**Target mean nearest-neighbour distance of RhGe (CsCl type): determination of the required shear strain between [110] and [001]**

Sought is the shear strain between [110] and [001] at which RhGe (CsCl type) has a mean nearest-neighbour distance of 2.6141 Å, within 0.0040 Å. Calculations with PW91 in VASP 6.6.1 are used. Results can be obtained at 0, +2.25, +4.5 and +6.75 % and at no intermediate or additional settings.

The first run, at +2.25 %, gives 2.6423 Å. This is too high, and the direction is not yet known, so a second run is made at 0 %. It gives 2.6706 Å.

A linear estimate from the last two runs puts the target near +4.5 %. At +4.5 %, the closest setting available, 2.6140 Å is obtained. Since the target is reached within the tolerance, the search is complete.